Finding a wanted formation energy among crystals that contain sodium

Among 12 crystals that contain sodium, I searched for one with a formation energy of -1.678 eV/atom, within 0.080 eV/atom. The calculations used PBE in VASP 6.6.1, one candidate per run.

The mean nearest-neighbour distance of every candidate is already known from earlier calculations. I have listed them below.

| candidate | structure | mean nearest-neighbour distance (Å) |
|---|---|---|
| NaH6SO6F | R3 | 1.178 |
| Na4Tl2SeC | R-3m | 2.886 |
| K2Na3Ag3Se4 | Cm | 2.774 |
| NaIn | CsCl type | 3.286 |
| Na3ScBr4F2 | I4/mmm | 2.460 |
| Na3LiBr2Cl2 | Cmm2 | 2.577 |
| Na2S | Pnma | 2.793 |
| Na6SiTe | P-6m2 | 2.948 |
| BaNaIn3P4 | P-43m | 2.695 |
| NaZr2BiO6 | P4/mmm | 2.228 |
| Na2ZrWCl6 | P-3m1 | 2.617 |
| K4NaAgCl6 | Cmmm | 2.901 |

Earlier results tell us something about crystals that contain sodium. When the mean nearest-neighbour distance is larger, the formation energy is mostly higher too. I relied on that.

The search began with NaIn. That gives -0.071 eV/atom. The value is too high. Next came Na3ScBr4F2, with a smaller mean nearest-neighbour distance of 2.460 Å. That gives -2.139 eV/atom. The linear estimate from the last two results points to a mean nearest-neighbour distance near 2.644 Å. The closest remaining candidate is Na2ZrWCl6, with 2.617 Å. Its result is -1.132 eV/atom. From the last two runs, a linear estimate gives a mean nearest-neighbour distance of roughly 2.532 Å. Na3LiBr2Cl2 has 2.577 Å, the nearest of those left. The result is -1.686 eV/atom. That matches the target of -1.678 eV/atom. The search ends with this crystal, after four runs.